At which biaxial strain in the (0001) plane does Mo2Si5C7 (R3m) reach a density of 4.432 g/cm³, within 0.010 g/cm³? We answer that by running PBEsol calculations in VASP. The runs are limited to 0, +1, +2 and +3 %, with nothing in between.

At 0 %, the result is 4.504 g/cm³. So far the result is too high. The physics helps here: stretching a crystal usually lowers its density. Following that, we pick +2 %, which comes out at 4.373 g/cm³. A straight line through the last two runs hits the target at about +1.1 %. The nearest setting we can use is +1 %, which gives 4.437 g/cm³. This result meets the target within the tolerance, and with three runs made, we're finished.